We seek the biaxial strain in the (110) plane at which NdCd (CsCl type) has a density of 7.61 g/cm³, to within 0.02 g/cm³, and determine it with PBEsol calculations in VASP 6.6.1. Only a discrete set of settings can be examined here, namely -1, 0, +1 and +2 %.

The first run, at 0 %, gives 7.74 g/cm³. It helps here to recall that stretching a crystal usually lowers its density. The value obtained so far is too high, so the next run uses +1 %, on the side this indicates, and yields 7.62 g/cm³. That is within the tolerance, and the search stops here.